For KNaAl2Ge2 (P4mm), the pressure is varied until the change in volume per atom comes to -13.2 % within 0.5 %. Runs use GPAW with PBEsol. Calculations can be run at 2, 4, 6 and 8 GPa and at no other settings.

Run 1 at 8 GPa: -15.8 %.
The first run used an end of the available range and gave a value below the target. Only settings on one side remain, so 6 GPa is run next. It gives -13.2 %.
The tolerance is met, which completes the search after two runs.